We have been determining, by calculation with PBE in Quantum ESPRESSO, which biaxial strain in the (001) plane gives MnS (I-4m2) a mean nearest-neighbour distance of 2.3715 Å to within 0.0010 Å. The calculations could only be carried out at -2, -1, 0, +1 and +2 %, so the answer has to be read from these settings.

A first run at 0 % yielded 2.3766 Å. The value obtained so far was too high, and since stretching a crystal usually moves its atoms apart, the search moved to -1 %, which gave 2.3709 Å.

Since this is within the tolerance, the search was complete. Interpolating between the runs, we estimate that exactly 2.3715 Å would be reached at about -0.89 %.